# Screening crystals that contain vanadium for a target density of states near the Fermi level

Using SIESTA with WC, 16 crystals that contain vanadium are screened one at a time for a density of states near the Fermi level of 0.586 states/eV per atom, within 0.020 states/eV per atom. Relaxation of the crystal structures had been carried out with PBEsol beforehand. Each candidate's mean atomic mass is available beforehand, as listed here.

| candidate | structure | mean atomic mass (u) |
|---|---|---|
| VPb2 | P6_222 | 155.1 |
| HfVO4 | Cmmm | 48.9 |
| V2GeSn | Pmmm | 73.3 |
| VMnPbAs | P3m1 | 97.0 |
| VAs2 | P6_222 | 66.9 |
| VO2 | rutile | 27.6 |
| NbVO4 | P-4m2 | 34.6 |
| V3Ga | Pm-3n | 55.6 |
| VMnBiAs | P3m1 | 97.4 |
| V2GePb | Pmmm | 95.4 |
| ZrTiVN3 | P3m1 | 38.7 |
| HfVS4 | Cmmm | 59.6 |
| Ti2VCN2 | P3m1 | 31.1 |
| TaVH | Cm | 77.6 |
| V2PC | P6_3/mmc | 36.2 |
| VW3N4 | P-6m2 | 82.3 |

Within crystals that contain vanadium, the mean atomic mass and the density of states near the Fermi level have tended to rise together: those with a higher mean atomic mass mostly have a higher density of states near the Fermi level. This informs the choice.

1. Starting with VPb2 gives a density of states near the Fermi level of 0.821 states/eV per atom.
2. Too high. Moving to a lower mean atomic mass, the next candidate is VMnBiAs (97.4 u), which gives 0.585 states/eV per atom.

Target of 0.586 states/eV per atom met. This crystal is the one the search was after.